We search 12 crystals that contain nitrogen for a maximum zone-centre phonon frequency without LO shift of 634.83 cm⁻¹, with a tolerance of 6.00 cm⁻¹, calculating one candidate at a time with PET-OMAD-S in UPET 0.3.1. For each candidate the mean nearest-neighbour distance is known from earlier work, and the values are shown below.

| candidate | mean nearest-neighbour distance (Å) |
|---|---|
| ZrTiVN3 (I4mm) | 2.05 |
| HgGeAsN (P3m1) | 2.10 |
| Ti3Nb2CN4 (R3m) | 2.13 |
| HfTi3CN (Amm2) | 2.11 |
| Al2GaBN4 (P3m1) | 1.77 |
| HfTa2CN2 (P3m1) | 2.20 |
| ZrMoCN (R3m) | 2.20 |
| ZrNbN2 (P-6m2) | 2.21 |
| AlGa5N6 (Cm) | 1.93 |
| Sr2NCl (R-3m) | 2.72 |
| ScInN2 (Pmmn) | 2.24 |
| ZrPbSbN (P3m1) | 2.42 |

To guide the choice, we rely on earlier results for crystals that contain nitrogen: where the mean nearest-neighbour distance is larger, the maximum zone-centre phonon frequency without LO shift is mostly lower.

The first candidate is Sr2NCl, whose maximum zone-centre phonon frequency without LO shift comes out at 372.34 cm⁻¹.

To bring the value up, we pick a crystal with a smaller mean nearest-neighbour distance: ZrPbSbN, at 2.42 Å. This gives 595.03 cm⁻¹.

The result is below the target, so we move to a crystal with a smaller mean nearest-neighbour distance. We choose ScInN2 (2.24 Å), which gives 564.18 cm⁻¹.

The rule of thumb fails here: ScInN2 lies further from the target than before. The mean nearest-neighbour distance is not all that counts, and the search continues. To bring the value up, we pick a crystal with a smaller mean nearest-neighbour distance: Ti3Nb2CN4, at 2.13 Å. This gives 680.81 cm⁻¹.

To bring the value down, we pick a crystal with a larger mean nearest-neighbour distance: HfTa2CN2, at 2.20 Å. This gives 664.00 cm⁻¹.

The last two results, joined by a straight line, point to a mean nearest-neighbour distance near 2.32 Å. We therefore try ZrNbN2 (2.21 Å), the nearest remaining candidate, and obtain 636.59 cm⁻¹.

This is the crystal we were looking for, so the search stops here.